Biaxial strain in the (001) plane as a means of setting the density of SnO2 (rutile)

This entry records the search for the biaxial strain in the (001) plane at which the density of SnO2 (rutile) reaches 6.570 g/cm³, within 0.020 g/cm³. Each run is a PBEsol calculation performed in VASP. Calculations are available only at the following settings: 0, +1.5, +3 and +4.5 %.

A first calculation at 0 % returns 6.830 g/cm³.

So far the result is too high. It is known that stretching a crystal usually lowers its density. The search therefore moves to +3 %, which yields 6.561 g/cm³. The result is within the tolerance, so no further run is needed. In total, two runs were made.